To find the pressure at which TiH2 (I4/mmm) has a basal-plane phonon-limited resistivity at 300 K of 18.50 μΩ cm (within 0.20 μΩ cm), I did a series of r2SCAN runs with the unnamed code. The set-up only allows runs at 0, 2.5, 5 and 7.5 GPa, so I can't check any intermediate values.

To begin with I did a run at 0 GPa and got 23.13 μΩ cm. The first run used a setting at one end of the range, and its result was too high. That leaves only the settings on one side, so I tried 2.5 GPa next, which gave 21.32 μΩ cm.

Going by a straight line through the two most recent runs, the target should lie near 6.4 GPa. I used the nearest available setting, 7.5 GPa, which gave 18.46 μΩ cm. That falls within the tolerance, so no further runs were needed.